This section determines the biaxial strain in the (11-20) plane at which GaP (R-3m) has a mean nearest-neighbour distance of 2.3057 Å, within 0.0020 Å, using PBEsol in the unnamed code. At present, runs can be set up at -1, 0, +1 and +2 % only.

With the first setting, 0 %, the value is 2.2872 Å. Because stretching a crystal usually moves its atoms apart, a value that is too low calls for a move toward +1 %. The run there gives 2.2964 Å. According to a straight line through the last two runs, about +2.0 % should meet the target. The run at +2 %, the closest setting, gives 2.3058 Å. This lies within the tolerance, and the search ends here.